We ask at which share of Pt replaced by Ni the mean nearest-neighbour distance of Pt (fcc) reaches 2.499 Å within 0.020 Å, and answer this with PBEsol calculations in the unnamed code. We compute this quantity only at 0, 25, 50, 75 and 100 %.

The first run, at 100 %, gives 2.449 Å. The search starts at one end of the range, where the value turns out too low. The remaining settings all lie on one side, and the run with 50 % returns 2.605 Å. The straight line through the two most recent points crosses the target at roughly 84 %. Running at 75 %, as close as the settings allow, gives 2.546 Å. Neither 75 % nor 100 % yields a result within the tolerance, although the target of 2.499 Å lies between them. We report 75 % as the closest, with 2.546 Å, and a straight line through both results meets the target at about 87 %.